### Matching a wanted mean nearest-neighbour distance within crystals of space group Immm

Which of these 10 crystals of space group Immm has a mean nearest-neighbour distance of 2.65 Å, within 0.02 Å? The mean nearest-neighbour distance is calculated for one candidate at a time with LDA in Quantum ESPRESSO 7.5.

For guidance, here is the known mean atomic mass of each candidate.

| candidate | mean atomic mass (u) |
|---|---|
| NiMo2B2 | 54.44 |
| Co4Cu | 59.86 |
| ZrHf2C3 | 80.71 |
| Si3SnO8 | 27.58 |
| Mn3SeS2 | 51.32 |
| Ba2CuO3 | 64.37 |
| FeNi4 | 58.12 |
| Cd2HgCl6 | 70.90 |
| VPt2 | 147.03 |
| Cd2HgH6 | 47.94 |

In earlier results for crystals of space group Immm, the mean nearest-neighbour distance was mostly larger where the mean atomic mass was higher. This helps decide which candidate to try.

1. The search opens with Cd2HgH6, whose mean nearest-neighbour distance is 1.96 Å.
2. Since the result is too low, we turn to VPt2, which has a higher mean atomic mass (147.03 u). It gives 2.65 Å.

That matches 2.65 Å within the tolerance, so this is our crystal.